Among 10 crystals of space group I4/mmm, we look for one with a maximum lasting d-shell moment of 2.8 μB, within 0.2 μB, calculating each candidate separately with PBEsol+DMFT in w2dynamics. These calculations start from structures that had already been relaxed with r2SCAN. The DMFT results are for the paramagnetic state at 600 K.

The maximum instantaneous d-shell moment of each candidate is known from earlier calculations and is listed below.

| candidate | max. instantaneous moment of a d shell (μB) |
|---|---|
| VMo2 | 1.814 |
| Ba2Fe2Se2Br2O | 3.883 |
| Ta2Mo3 | 1.739 |
| Zn2Ni5Cu | 0.999 |
| TaCo2Si2 | 1.335 |
| V2Al | 1.910 |
| HfCo2Si2 | 1.347 |
| MnFe2Pt5 | 4.126 |
| Sr2MoO4 | 1.854 |
| Fe2PdPt5 | 3.059 |

Earlier results indicate that, for crystals of space group I4/mmm, the maximum lasting d-shell moment is mostly larger where the maximum instantaneous d-shell moment is larger. The choice of candidates follows this pattern.

We start with TaCo2Si2, which gives 0.1 μB.

To bring the value up, the search moves to a larger maximum instantaneous d-shell moment. With 3.059 μB, Fe2PdPt5 is chosen, and it gives 2.9 μB.

With this result, the search has found its crystal after two runs.